# Matching a set volume per atom among crystals of space group I4/mmm

Target: a volume per atom of 21.37 Å³, within 0.40 Å³, among 14 crystals of space group I4/mmm. Calculations run one candidate at a time, with MACE-MPA-0 in MACE 0.3.16.

The mean atomic mass is already known for every candidate and is listed below.

```
candidate,mean atomic mass (u)
EuRh2Si2,82.8
SrZn2Ge2,72.7
SnPb4Se5,134.2
Fe4Ni4Ir,72.3
Ni2CuIr,93.3
Mg4ZnO5,24.3
LaC2,54.3
InCd2SbO2,82.2
Y2NiO4,42.9
HfCd3,128.9
ZrFe2Si2,51.8
Al5Ni2,36.0
Sr3Ir2O7,63.3
Hf4TaC5,95.5
```

The choice follows earlier results for crystals of space group I4/mmm: those with a higher mean atomic mass mostly have a larger volume per atom as well.

First candidate: EuRh2Si2, with a volume per atom of 17.58 Å³. Since the value is too low, Hf4TaC5 is tried next for its higher mean atomic mass of 95.5 u. It gives 12.23 Å³. Hf4TaC5 breaks the rule of thumb: its result lies further from the target. The mean atomic mass does not settle everything, and the search continues. To raise the result, the next crystal has a higher mean atomic mass: SnPb4Se5, at 134.2 u. Its calculation gives 29.71 Å³. Since the value is too high, HfCd3 is tried next for its lower mean atomic mass of 128.9 u. It gives 21.22 Å³. This is the crystal sought, and the search ends.